Target: a band gap of 1.72 eV ± 0.01 eV for ZnS (zinc blende). Setting varied: biaxial strain in the (001) plane. Method: optB88-vdW in VASP. Runs are available only at -3, -1.5, 0, +1.5 and +3 %.

Run 1 at 0 %: 1.97 eV. This is too high, and one run does not show which way to go, so a second run is made at -1.5 %. It gives 1.98 eV.

Reversing direction, the run at +1.5 % gives 1.84 eV. From the last two runs, a straight line places the target at roughly +4.1 %, so the nearest available setting, +3 %, is run next and gives 1.72 eV. This meets the target of 1.72 eV within the allowed deviation. No further runs are needed.